Task: search 8 crystals of two elements for a maximum zone-centre phonon frequency without LO shift of 288 cm⁻¹ within 10 cm⁻¹, running PBE in VASP 6.6.1 for one candidate at a time. Below, volume per atom for each candidate, taken from earlier calculations.

| candidate | structure | volume per atom (Å³) |
|---|---|---|
| AgAs2 | I4/mcm | 20.02 |
| HfSi | Cmmm | 17.67 |
| Al4In | I4/mmm | 18.70 |
| Na2Zn | I4/mcm | 27.22 |
| LaCu2 | P6/mmm | 20.98 |
| PdS | P4_2/mmc | 19.26 |
| SiGe | Ama2 | 21.94 |
| In3Sn2 | C2/m | 27.75 |

Earlier results for crystals of two elements show volume per atom and maximum zone-centre phonon frequency without LO shift mostly moving in opposite directions: a larger volume per atom, a lower maximum zone-centre phonon frequency without LO shift. The next candidate is chosen accordingly. We start with In3Sn2: 98 cm⁻¹. To bring the value up, we choose a smaller volume per atom. LaCu2 has 20.98 Å³ and gives 177 cm⁻¹. Since the value is too low, HfSi follows, its volume per atom being smaller at 17.67 Å³. It yields 310 cm⁻¹. Linear estimate from the last two results: a volume per atom of about 18.22 Å³. The closest remaining candidate is Al4In, at 18.70 Å³. It gives 285 cm⁻¹. This is the one looked for. It agrees with 288 cm⁻¹ within the tolerance.